Debye temperature search among crystals of space group Pm that contain tellurium

The Debye temperature of 11 crystals of space group Pm that contain tellurium is calculated one by one with PBEsol (unnamed code) until one reaches 172.0 K within 4.0 K.

Mean nearest-neighbour distance for each candidate, from earlier calculations:

| candidate | mean nearest-neighbour distance (Å) |
|---|---|
| MgZnCd2TeS3 | 2.44 |
| Li2YSbTe3Se | 2.80 |
| Ge2TeSe | 2.68 |
| Mg8TeSeS6 | 2.47 |
| Mg3CdTe4 | 2.79 |
| MgZn2CdTe4 | 2.67 |
| Mg2ZnCdTe4 | 2.71 |
| Mg2Cd2TeS3 | 2.50 |
| In4TeS3 | 2.57 |
| Mg4TeS3 | 2.49 |
| MgZnCd2Te4 | 2.71 |

For crystals of space group Pm that contain tellurium, earlier results give a trend: where the mean nearest-neighbour distance is larger, the Debye temperature is mostly lower. The choice of candidates follows this. Start with MgZnCd2TeS3: 230.6 K. Above target. The next candidate, MgZn2CdTe4, has a larger mean nearest-neighbour distance of 2.67 Å and returns 188.8 K. Linear estimate puts the mean nearest-neighbour distance at about 2.76 Å, so Mg3CdTe4 (2.79 Å) is next. It gives 170.9 K. This crystal fits. No further candidates checked.